The question is at which biaxial strain in the (001) plane the minimum direct gap of GeO2 (P4_2/mnm) reaches 1.14 eV, within 0.01 eV. I answered it with PBE calculations in VASP 6.6.1. Keep in mind that runs are only possible at -1.6, -0.8, 0, +0.8 and +1.6 %, so the answer has to be one of those settings.

Starting at 0 %, the result is 1.00 eV. The value is below the target, but a single run doesn't show the direction. A second run at -0.8 % gives 1.06 eV.

From the last two runs, a linear estimate gives about -1.87 %. The next run is at -1.6 %, the closest setting available, and it gives 1.14 eV. Good enough, as it's inside the tolerance, and the search ends there.